AlGa3O6 (Cm): adjusting the strain along [001] under uniaxial stress to obtain a set volume per atom

Using PBE in VASP, we searched for the strain along [001] under uniaxial stress at which the volume per atom of AlGa3O6 (Cm) came to 10.641 Å³, within 0.006 Å³. Calculations could be done only for the settings -1, 0, +1 and +2 %, and no values between or beyond these were available.

A first run was made at 0 %. It gave 10.599 Å³. At this point the value was too low. From physics, stretching a crystal usually gives it more volume. Following this, +2 % was run next and gave 10.675 Å³. The last two runs, joined by a straight line, pointed to about +1.1 %. Since the nearest available setting was +1 %, the run was made there. It gave 10.639 Å³. The result was within the tolerance, and the search ended here after three runs.

The following table summarises the runs described above in the order in which they were performed.

| strain (%) | volume per atom (Å³) |
|---|---|
| 0 | 10.599 |
| 2 | 10.675 |
| 1 | 10.639 |